Search over thickness of a hydrogen-capped film with (110) faces for a target electron affinity of SiC (zinc blende)

At which thickness of a hydrogen-capped film with (110) faces does the electron affinity of SiC (zinc blende) come to 2.758 eV, within 0.030 eV? Runs with optB88-vdW in SIESTA were made to find out. The set of settings was fixed in advance at 6.2, 9.2, 12.3 and 15.4 Å, so runs could be made at these values only.

The first run, at 9.2 Å, gave 3.130 eV. The value was too high. With only one run, the direction was unknown, so a second run followed at 6.2 Å, giving 2.755 eV. With this the target was reached within the tolerance. The search took two runs in total.